Finding among films that contain barium a crystal with a target surface energy

The target was a surface energy of 0.526 J/m², with a tolerance of 0.020 J/m², and the candidates were 13 films that contain barium. Each run used SevenNet-l3i5 in SevenNet and covered a single candidate. Earlier calculations had given the mean nearest-neighbour distance for every candidate. These values are collected in the following table.

```
candidate         crystal structure    film  mean nearest-neighbour distance (Å)
Ba2LaTaO6(010)                 C2/m   9.1 Å                                 2.17
BaSn(001)                      Cmcm  11.8 Å                                 3.32
BaSrCuO3(100)                  Pmmn   3.7 Å                                 2.12
BaSrNF(11-20)                   R3m   7.7 Å                                 2.45
Ba2Bi2Se3O2(010)               C2/m   4.2 Å                                 2.39
BaCeO2F2(11-20)                 R3m   4.1 Å                                 2.26
BaAgP(11-20)               P6_3/mmc  11.1 Å                                 2.78
BaNi2AsP(100)                  I4mm   5.9 Å                                 2.43
BaTa2O6(100)                   Pbam   9.1 Å                                 2.01
BaPtSi3(100)                   I4mm   6.6 Å                                 2.64
K2Ba3Sr3(11-20)                 R3m  10.6 Å                                 4.07
BaPd2As2(100)                I4/mmm   4.5 Å                                 2.61
BaSe(110)                 rock salt  18.9 Å                                 3.24
```

The choice was guided by earlier results for films that contain barium: among them, a larger mean nearest-neighbour distance mostly came with a lower surface energy.

The first candidate was BaPtSi3(100), whose surface energy came out as 0.645 J/m².

Since the last result was too high, a candidate with a larger mean nearest-neighbour distance was taken. For BaAgP(11-20) (2.78 Å), 0.604 J/m² was obtained.

Treating the last two results as lying on a straight line suggested a mean nearest-neighbour distance of about 3.05 Å, so BaSe(110), with 3.24 Å, was calculated next, yielding 0.540 J/m².

The result was within the tolerance of the target, which identified this crystal as the one sought.